Searching crystals of three elements for a given band gap

Which of 11 crystals of three elements has a band gap of 1.15 eV, within 0.05 eV? The band gap is calculated with PBE in FLEUR, one candidate at a time. The crystal structures were relaxed beforehand with PBEsol. The mean atomic mass of each candidate is known beforehand. The values are:

| candidate | structure | mean atomic mass (u) |
|---|---|---|
| GaInAs2 | R-3m | 83.60 |
| Zr6B5C | C2/m | 51.12 |
| Y2AsN | P3m1 | 66.69 |
| TiSiO4 | Cmmm | 23.32 |
| GePb3Se4 | Pm-3m | 126.26 |
| MgZnO2 | P-6m2 | 30.42 |
| NbMnP2 | P-3m1 | 52.45 |
| ZrSiC2 | P6_3mc | 35.83 |
| GaAlP2 | R3m | 39.66 |
| Ga3Sb2As | P3m1 | 87.94 |
| LiBiO3 | R-3 | 52.78 |

For crystals of three elements, earlier results suggest that a higher mean atomic mass usually comes with a smaller band gap, so the choice follows that trend.

The first candidate is Ga3Sb2As. Its band gap comes out as 0.00 eV.

The result is below the target. The next candidate should have a lower mean atomic mass, and ZrSiC2 (mean atomic mass 35.83 u) gives 0.85 eV.

The last value is too low. Choosing a lower mean atomic mass leads to TiSiO4, with a mean atomic mass of 23.32 u, which gives 1.12 eV.

Since this value is within the tolerance of the target, the crystal is the one sought, found after three runs.